At which pressure does the mean nearest-neighbour distance of AlCuO2 (P6_3/mmc) come to 1.843 Å within 0.002 Å? This was determined from a series of PBEsol calculations performed with VASP. Runs are available at 0, 5, 10 and 15 GPa and at no other settings.

At 0 GPa, the calculated value is 1.869 Å.

Given that pressure usually brings the atoms closer together, and that the value found so far is too high, the search continues at 10 GPa. The result there is 1.843 Å.

This lies within the tolerance, and the search ends here.